Sought is the biaxial strain in the (010) plane at which KInP2S7 (C2) has a mean nearest-neighbour distance of 2.214 Å (within 0.001 Å). Calculations with MACE-MPA-0 in MACE are used for this. Runs can be performed at the following settings only: -3, -1.5, 0, +1.5 and +3 %.

At +1.5 %, a value of 2.221 Å is found in the first run.

It is known that stretching a crystal usually moves its atoms apart. With the current value too high, the search was therefore moved to 0 %, which gave 2.214 Å. With this, the target of 2.214 Å is met within the tolerance, and the search is ended.